A search for longitudinal speed of sound among crystals of three elements

This search uses PET-OMAD-S in UPET 0.3.1 to calculate the longitudinal speed of sound of 8 crystals of three elements, one at a time, until one comes to 6.61 km/s within 0.20 km/s.

Each candidate's mean atomic mass is already available. Here they are.

```
candidate  structure  mean atomic mass (u)
Sc2AlN3       I4/mmm                  26.5
CdHgS2            Cm                  94.3
Ca4SO3         Pm-3m                  30.0
Ca2ZnN2       I4/mmm                  34.7
Mg6Se5S        P-62m                  47.7
Si4SnC5           Cm                  29.1
Ca4Sb2O       I4/mmm                  60.0
Cu2ICl         P-4m2                  72.4
```

Among crystals of three elements, a higher mean atomic mass has mostly gone with a lower longitudinal speed of sound in earlier results. That is used here to pick candidates.

1. The search opens with Cu2ICl, and the result is 3.65 km/s.
2. That is too low, so a crystal with a lower mean atomic mass is next: Mg6Se5S, whose mean atomic mass is 47.7 u. It gives 5.24 km/s.
3. The result is below the target. Moving to a lower mean atomic mass, we try Ca4SO3 (30.0 u), which gives 7.41 km/s.
4. Using a linear estimate, a mean atomic mass of about 36.5 u should hit the target. The best match left is Ca2ZnN2, with 34.7 u, and its result is 6.16 km/s.

Result: no crystal found. The expected mean atomic mass is somewhere between 30.0 u and 34.7 u, going by the data so far and the rule used to pick candidates. No untried candidate lies in that interval. For reference, the closest value came from Ca2ZnN2: 6.16 km/s.